Tuning the volume per atom of MgO (rock salt) through the biaxial strain in the (111) plane

To find the biaxial strain in the (111) plane that gives MgO (rock salt) a volume per atom of 9.904 Å³ (within 0.030 Å³), I ran Quantum ESPRESSO 7.5 with PBE at several settings. We can only run it at -1.6, -0.8, 0, +0.8 and +1.6 %.

First I tried 0 %. The result was 9.635 Å³. We are too low at this point. It is known that stretching a crystal usually gives it more volume. That points to +1.6 %, which gives 9.894 Å³. This lies within the tolerance of the target. The search took two runs.